### Which of the crystals of four elements has the wanted minimum direct gap

The task: among 13 crystals of four elements, find one with a minimum direct gap of 1.60 eV, give or take 0.10 eV. Each candidate is calculated separately with PBE, using Quantum ESPRESSO 7.5. From earlier calculations we already know the mean nearest-neighbour distance of every candidate:

| candidate | mean nearest-neighbour distance (Å) |
|---|---|
| Ba2CaMoO6 (Fm-3m) | 2.18 |
| Li2NbPO6 (R3) | 1.82 |
| Zr2HfTiSe8 (Amm2) | 2.58 |
| Zr2HfTiO8 (P-42m) | 2.01 |
| KLiSO (P3m1) | 2.10 |
| ScTi2AgO6 (I-42m) | 2.05 |
| MgZn3CdTe5 (R3m) | 2.71 |
| TiSnPb2O6 (Fm-3m) | 2.16 |
| ZrHfGe2O6 (Amm2) | 1.96 |
| SrZnPF (P4/nmm) | 2.49 |
| SrTi2PbO6 (Pmm2) | 1.99 |
| KCa4AsO3 (P-6m2) | 2.38 |
| La2ZrPbO6 (R-3) | 2.22 |

Earlier results for crystals of four elements show that those with a larger mean nearest-neighbour distance mostly have a smaller minimum direct gap. We use this to guide the choice.

1. Starting with Zr2HfTiSe8, we get 0.58 eV.
2. This is too low, so a crystal with a smaller mean nearest-neighbour distance is chosen next: KCa4AsO3, with a mean nearest-neighbour distance of 2.38 Å. It gives 1.62 eV.

The calculation for KCa4AsO3 gives 1.62 eV, which meets the target of 1.60 eV. In all, the search needed two runs.